The band gap of Al2SbAs (P3m1) is to be brought to 0.764 eV, within 0.020 eV. The required biaxial strain in the (0001) plane is found by runs with HSE06@PBE, done in GPAW. Before these calculations, the structures had been relaxed with PBEsol. Only the settings -2, -1, 0, +1 and +2 % are available for runs.

First, +1 % is tried. It gives 0.844 eV. This is too high. From one run, the direction is not known. So a second run is made at -1 %. It gives 1.001 eV. From a linear estimate, the target is expected near +2.0 %. So +2 % is used, as the closest setting. The result is 0.752 eV. This lies within the tolerance of the target. The search is finished after three runs.